Which of 9 crystals of three elements has a mean nearest-neighbour distance of 2.67 Å, within 0.02 Å? The mean nearest-neighbour distance is calculated with vdW-DF-cx in SIESTA, one candidate at a time. The table below lists each candidate with its mean atomic mass, which is known in advance.

<table>
<tr><th>candidate</th><th>structure</th><th>mean atomic mass (u)</th></tr>
<tr><td>ZrTiGe2</td><td>P4/mmm</td><td>71</td></tr>
<tr><td>TiWS4</td><td>Cm</td><td>60</td></tr>
<tr><td>WSnSe4</td><td>P-6m2</td><td>103</td></tr>
<tr><td>Mg3Zn2O5</td><td>R-3m</td><td>28</td></tr>
<tr><td>CdCoF4</td><td>Cmmm</td><td>41</td></tr>
<tr><td>SiSn3Pb</td><td>R3m</td><td>118</td></tr>
<tr><td>Mg2SeS</td><td>R3m</td><td>40</td></tr>
<tr><td>GeSnS4</td><td>P-3m1</td><td>53</td></tr>
<tr><td>GaTlSb2</td><td>P-4m2</td><td>129</td></tr>
</table>

To choose among the candidates, we use what earlier results for crystals of three elements show: a higher mean atomic mass mostly comes with a larger mean nearest-neighbour distance. For CdCoF4, the first candidate, the calculated mean nearest-neighbour distance is 2.07 Å. The value is too low. A higher mean atomic mass should help, so GaTlSb2 (129 u) is next. Its result is 2.76 Å. Joining the last two results by a straight line, the target falls at a mean atomic mass of roughly 118 u. Among those left, SiSn3Pb with 118 u is nearest, and its result is 2.75 Å. The value is too high. A lower mean atomic mass should help, so WSnSe4 (103 u) is next. Its result is 2.67 Å. With this result the search is complete, and this is the crystal that was looked for.